Runs at different values of the pressure were performed with PBE in VASP 6.6.1 in order to bring the volume per atom of Ba2HfTiO6 (P4/mmm) to 13.997 Å³, within 0.040 Å³. The set of settings for which runs are possible is limited to 0, 2.5, 5, 7.5 and 10 GPa.

Starting at 7.5 GPa, the calculation yields 13.423 Å³. It is known that pressure lowers the volume per atom. With the value so far too low, 2.5 GPa was therefore calculated next, giving 13.800 Å³.

The last two runs define a straight line that meets the target near -0.1 GPa. The closest setting that can be used is 0 GPa, which gives 14.011 Å³. This result meets the target within the tolerance. The search was accordingly concluded, three runs having been made in all.